This section searches 10 crystals of three elements for a longitudinal speed of sound of 6.476 km/s within 0.200 km/s, calculating one candidate at a time with PBEsol in VASP.

From earlier calculations, the volume per atom of the candidates is as follows.

```
candidate  structure  volume per atom (Å³)
Sc2Sn2O7        C2/m                 14.39
TiPN3           Amm2                 12.72
AlAgTe2        P-4m2                 29.94
Ga4In3P7         R3m                 22.32
CaPbSe2         R-3m                 27.13
Mg6SeS5         P31m                 23.08
FeRuS4          P2/m                 14.05
NaGaS2         I-42d                 22.43
Al8Ru3Os        Immm                 13.71
Hf3TiB8       P6/mmm                  9.43
```

The selection relies on a trend found earlier for crystals of three elements: a larger volume per atom mostly accompanies a lower longitudinal speed of sound.

Starting with Ga4In3P7, one obtains 5.391 km/s. Since the value is too low, the search moves to a smaller volume per atom and takes Sc2Sn2O7 (14.39 Å³), which yields 6.036 km/s. The value lies below the target. Choosing a smaller volume per atom, the next candidate is TiPN3 at 12.72 Å³, giving 9.152 km/s. A straight line through the last two results places the target at a volume per atom of about 14.15 Å³. Of the remaining candidates, FeRuS4 comes nearest (14.05 Å³), and it gives 7.772 km/s. The search ends without a match. Judging by the results so far and by the rule that guided the search, the wanted crystal should have a volume per atom between 14.05 Å³ and 14.39 Å³, yet none of the untried candidates falls in that interval. The closest result was that of Sc2Sn2O7, at 6.036 km/s.